Using Quantum ESPRESSO with PBE, we look for the shear strain between [010] and [100] at which the mean nearest-neighbour distance of ZrPtGe2 (Pmn2_1) comes to 2.600 Å, to within 0.002 Å. Sampling is restricted to 0, +1.5, +3 and +4.5 %, with nothing in between.

At 0 %, the first run gives 2.612 Å. Too high: that was the outcome of the first run, made at the end of the available range. With the search now confined to one side, +3 % is tried next and gives 2.586 Å. Following a straight line through the last two runs leads to about +1.4 %. At +1.5 %, nearest to that, the result is 2.599 Å. The target of 2.600 Å is met within the tolerance, and the search is complete after three runs.